### Finding a crystal with a given mean nearest-neighbour distance among crystals that contain tin

Which crystal has a mean nearest-neighbour distance of 2.458 Å, within 0.040 Å? There are 12 crystals that contain tin to choose from. We calculate the mean nearest-neighbour distance for one at a time, with r2SCAN-L in VASP 6.6.1.

Each candidate comes with a known mean atomic mass, shown in the table.

```
candidate         structure  mean atomic mass (u)
Pt7Sn                 Fm-3m                 185.5
SrSnO3     cubic perovskite                  50.9
CaCu2Sn2               C2/m                  80.9
AuSn              NiAs type                 157.8
Mg2GeSnO6              C2/m                  33.6
NiCuPdSn               Pmmm                  86.8
MgSnAsP                 R3m                  62.2
CaCu2Sn2               Cmcm                  80.9
GeSnP2                I-42d                  63.3
ZnSnAsP                 R3m                  72.5
SnC7                  P-43m                  25.3
SrSnSe3    cubic perovskite                  88.6
```

Among crystals that contain tin, a higher mean atomic mass mostly goes with a larger mean nearest-neighbour distance. This is known from earlier results, and it guides our choice.

First we calculate SrSnO3. This gives 2.207 Å.

The value falls short of the target. Next is CaCu2Sn2 (Cmcm), with a higher mean atomic mass, namely 80.9 u. The calculation gives 2.747 Å.

By a linear estimate, the target needs a mean atomic mass of about 64.8 u. The nearest crystal left is GeSnP2, with 63.3 u. Its value is 2.463 Å.

This is the crystal sought. We found it after three runs.